GeS (Pnma): the number of layers is sought at which the band gap equals 1.900 eV within 0.020 eV. Runs use r2SCAN in VASP. All crystal structures come from a prior relaxation with rev-vdW-DF2. The available settings are limited to 1, 2, 3 and 4 layers.

First run, at 4 layers: 1.488 eV. The first run used the setting at one end of the range, and its value came out too low. That leaves only the settings on one side, so 3 layers is tried next. It gives 1.557 eV. The step was in the right direction but too small. At 2 layers, further along, the result is 1.650 eV. The value moved toward the target without reaching it, so the next run goes further, to 1 layer. It gives 1.894 eV. The target was 1.900 eV. This result is within tolerance, and the search stops here.